We look for the biaxial strain in the (100) plane that gives Si2GeN4 (Pm) a minimum direct gap of 4.073 eV, within 0.030 eV. Each run is a GFN1-xTB calculation in tblite. You can run the calculation at -1.2, 0, +1.2 and +2.4 %, but at no other setting.

We start at 0 %. The result is 3.965 eV. This falls short of the target. One point is not enough to choose a direction. At +2.4 % we get 3.454 eV. We went the wrong way. A run on the other side, at −1.2 %, gives 4.135 eV. We stop here. The target of 4.073 eV lies between the values from −1.2 % and 0 %, and no setting lies between them. Both values are outside the tolerance. −1.2 % comes closest with 4.135 eV. Interpolation gives an estimate of about −0.8 %.

The table below lists all runs in the order in which they were made.

```
strain (%)  minimum direct gap (eV)
0                             3.965
2.4                           3.454
−1.2                          4.135
```